Finding the share of Hf replaced by Sc at which HfN (rock salt) reaches a target mean nearest-neighbour distance

Our aim is to find the share of Hf replaced by Sc at which HfN (rock salt) has a mean nearest-neighbour distance of 2.2415 Å, within 0.0010 Å. To this end we carry out a series of PET-MAD-S 1.6 calculations in UPET 0.3.1. We should keep in mind that runs are possible only at 0, 25, 50, 75 and 100 %.

The search opens with a run at 0 %, which gives 2.2650 Å. The first run was made at one end of the range of settings, and its value came out too high. Only settings on one side of it are left to try, so we turn next to 50 %, which gives 2.2468 Å.

By a linear estimate from the last two runs, the target should lie at about 65 %. The run at 75 %, the nearest setting available, gives 2.2456 Å. We are moving in the right direction but have not gone far enough. Continuing to 100 %, we obtain 2.2392 Å. The target of 2.2415 Å falls between the results for 75 % and 100 %, two adjacent settings, and neither is close enough to count. We therefore report the closer one, 100 %, with 2.2392 Å, and note that a linear estimate puts the target at about 91 %.

The table below collects all of the runs just described, listed in the order in which they were carried out.

```
share replaced (%)  mean nearest-neighbour distance (Å)
0                                                2.2650
50                                               2.2468
75                                               2.2456
100                                              2.2392
```